Determination of the biaxial strain in the (001) plane that yields a prescribed mean nearest-neighbour distance in KTaO3 (cubic perovskite)

The aim is a mean nearest-neighbour distance of 2.146 Å for KTaO3 (cubic perovskite), with a tolerance of 0.001 Å. The required biaxial strain in the (001) plane is located by a series of PBEsol calculations in Quantum ESPRESSO 7.5. The settings considered here are restricted to -0.75, 0, +0.75 and +1.5 %.

The search is begun at 0 %, where 2.159 Å is found. It is known that stretching a crystal usually moves its atoms apart. With the current value too high, the calculation was therefore repeated at -0.75 %, which yielded 2.146 Å. The result is therefore sufficiently close to the target of 2.146 Å, and no further runs were needed.